Finding a suitable transverse speed of sound among crystals that contain barium

Which of 13 crystals that contain barium has a transverse speed of sound of 2.9 km/s, within 0.1 km/s? To answer this, we calculate the transverse speed of sound with PET-OMat-S in UPET, one candidate at a time. The table below gives the known mean atomic mass of each candidate.

```
candidate,structure,mean atomic mass (u)
BaLaNi2S6,Fm-3m,58.60
BaCaLi2Sb2,P-3m1,72.47
BaSr3Pb4,Cm,153.62
BaHfAl4Au4,P4mm,121.16
K3BaSe2Cl,P4/mmm,64.00
BaLi2SnSe4,I-42m,73.23
Ba2HfSe2S2,I4/mmm,96.46
Ba2CaN2,I4/mmm,68.55
Ba2SrCaLi4Bi4,C2/m,105.50
Ba2LaFeO6,Fm-3m,56.54
BaSrHf2O6,P4/mmm,67.79
Ba2TaMnO6,P4/mmm,60.65
BaGa4Cu3,P4/mmm,75.86
```

In earlier results for crystals that contain barium, the mean atomic mass and the transverse speed of sound have mostly moved in opposite directions, so that a higher mean atomic mass usually means a lower transverse speed of sound. We follow this pattern when choosing the next candidate.

1. The search starts with BaLaNi2S6, which gives 1.9 km/s.
2. That is too low, so the next candidate should have a lower mean atomic mass: Ba2LaFeO6, at 56.54 u. It gives 2.9 km/s.

This crystal therefore meets the target, and the search stops after two runs.